**The work function of AlMoB (Cmcm) versus the thickness of a film with (001) faces, and where it meets the target**

Using PBE in VASP, I searched for the thickness of a film with (001) faces at which AlMoB (Cmcm) has a work function of 4.415 eV, within 0.005 eV. Structures came from an earlier relaxation with PBEsol. Keep in mind that calculations could only be done for 6.2, 7.7, 9.3 and 10.8 Å.

Starting at 7.7 Å, the result is 4.400 eV. To see which way to go from a value that is too low, a second run at 10.8 Å is needed. It gives 4.311 eV. On the other side, at 6.2 Å, the result is 4.414 eV. With that, the target is met within tolerance and no further runs are needed.